## Identifying a candidate with the required c-axis lattice thermal conductivity at 300 K among crystals of three elements

Among 8 crystals of three elements, one is sought whose c-axis lattice thermal conductivity at 300 K equals 5.28 W/(m K) to within 1.00 W/(m K). Calculations with PET-OMat-S+D3(BJ) in UPET are made for a single candidate at a time.

The Debye temperature of each candidate is known from earlier calculations and is listed below.

```
candidate  structure  elastic Debye temperature (K)
YInN2          P-4m2                          306.4
Ga5InP6         P3m1                          380.8
CsCdP         P4/nmm                          188.7
Mg2PI           R-3m                          326.9
Ga5InAs6        P3m1                          292.8
Ga5InSb6        P3m1                          226.8
NaBeBi      P6_3/mmc                          258.2
Ga4In3As7        R3m                          263.3
```

The choice is guided by earlier results for crystals of three elements, in which a higher Debye temperature usually accompanies a higher c-axis lattice thermal conductivity at 300 K. A first calculation, for Ga5InAs6, returns 9.41 W/(m K). Since the result is above the target, Ga4In3As7 is chosen next for its lower Debye temperature of 263.3 K. Its result is 9.70 W/(m K). The rule of thumb fails for Ga4In3As7, whose result lies further from the target, so the Debye temperature cannot be all that matters. The search continues from here. With the value above the target, a candidate with a lower Debye temperature is needed, and Ga5InSb6 (226.8 K) gives 4.66 W/(m K). This meets the target of 5.28 W/(m K) to within tolerance, and the search among the crystals ends.